## Crystals of two elements: screening by effective electron mass

Among 11 crystals of two elements, the one with an effective electron mass of 0.50 mₑ, within 0.01 mₑ, is sought. Candidates are calculated one after another with LDA, using PySCF. Before these calculations, the structures had been relaxed with PBE+D3(BJ). The table below lists the minimum direct gap of each candidate as obtained in earlier calculations.

```
candidate  structure  minimum direct gap (eV)
HfS3          P2_1/m                     1.04
As2Se3          C2/m                     0.55
Sb2Te3          Pnma                     0.36
CdI2          P6_3mc                     2.18
MoS2        P6_3/mmc                     1.74
WSe2        P6_3/mmc                     1.58
AuI         P4_2/ncm                     1.51
MoSe2       P6_3/mmc                     1.48
Bi2S3           Pnma                     1.13
MoS2             R3m                     1.79
SnS2          P6_3mc                     1.31
```

In selecting candidates, use was made of the observation that crystals of two elements with a larger minimum direct gap mostly have a larger effective electron mass, according to earlier results.

The first candidate is As2Se3, with a calculated effective electron mass of 0.20 mₑ. This result is too low, so a crystal with a larger minimum direct gap is taken next: MoS2 (P6_3/mmc), with 1.74 eV. It gives 0.57 mₑ. By a straight line through the last two points, the target corresponds to a minimum direct gap of about 1.51 eV. AuI, with 1.51 eV, is the closest of the remaining crystals and gives 0.50 mₑ. This crystal is therefore the one sought.